**Searching among crystals that contain nitrogen for a wanted net spin moment per atom**

This section searches 12 crystals that contain nitrogen for one with a net spin moment per atom of 0.495 μB. A deviation of 0.030 μB is allowed. Each candidate is calculated separately with WC in FLEUR. The atomic positions and cells were relaxed with PBE beforehand. For each candidate, the density of states near the Fermi level is already known from earlier work. The table shows these values.

```
candidate	DOS within 0.2 eV of the Fermi level (states/eV per atom)
Nb3VN4 (Pm-3m)	0.573
TiNbN2 (P-6m2)	0.634
HfCr2AlN4 (P2/m)	0.174
ZrCrN2 (P4/mmm)	0.367
Zr2HfVN4 (P4mm)	0.513
Zr3VCN3 (Amm2)	0.400
ZrHfCr2N4 (P2/m)	0.231
Cr2CN (P-3m1)	0.894
ZrHfCr2N4 (Cmmm)	0.358
Zr2CrN3 (I4/mmm)	0.337
Ti4CrN5 (R-3m)	0.436
HfCrCN (P4/mmm)	0.453
```

Earlier results for crystals that contain nitrogen show a trend. Those with a higher density of states near the Fermi level mostly have a smaller net spin moment per atom. We use this to guide the choice.

For the first run, I chose Ti4CrN5. Its calculated net spin moment per atom is 0.206 μB. The last result is below the target. So I looked for a lower density of states near the Fermi level. HfCr2AlN4 has a density of states near the Fermi level of 0.174 states/eV per atom and gives 0.626 μB. I drew a straight line through the last two results. It meets the target at a density of states near the Fermi level of roughly 0.256 states/eV per atom. ZrHfCr2N4 (P2/m) is nearest to this, with 0.231 states/eV per atom, and gives 0.506 μB. The result lies within the tolerance. This crystal is the answer, found after three runs.